## Finding the share of N replaced by P that gives Al2In3AsN4 (R3m) a target mean nearest-neighbour distance

We search for the share of N replaced by P that brings the mean nearest-neighbour distance of Al2In3AsN4 (R3m) to 2.115 Å within 0.020 Å, using PBEsol in VASP. Runs are available at 0, 25, 50, 87.5 and 100 % and at no other setting.

We start at 0 % and obtain 2.048 Å. With the first run at an end setting already too low, the search continues in the one direction left open. It tries 25 % and obtains 2.125 Å. This falls inside the tolerance, and no further run is needed.